This entry searches 12 crystals of space group R3m for one with a longitudinal speed of sound of 4.22 km/s, within 0.10 km/s. Candidates are calculated one by one with PET-MAD-S 1.6 in UPET.

The table lists the mean atomic mass of all candidates, known beforehand.

| candidate | mean atomic mass (u) |
|---|---|
| TiMoSiC | 45.98 |
| TaSi4Ge4C | 59.58 |
| Al2SbAs | 62.66 |
| TiNbSiC | 45.22 |
| Zn5Cd2Se7 | 78.89 |
| NbVSiC | 45.99 |
| AlInSbAs | 84.62 |
| GaTlAsP | 95.00 |
| MgSnCS | 46.77 |
| AlGa2InSb4 | 96.04 |
| Ga4CdSb4Se | 95.73 |
| CsRbSI3Br3 | 96.76 |

For crystals of space group R3m, earlier results indicate that the longitudinal speed of sound is mostly lower where the mean atomic mass is higher. The search uses this to decide which candidate to try.

1. TiNbSiC is calculated first. It gives 7.47 km/s.
2. Above the target. A higher mean atomic mass is needed, so AlInSbAs comes next, with 84.62 u. Its result is 4.19 km/s.

This is the one that was looked for, with the target of 4.22 km/s met.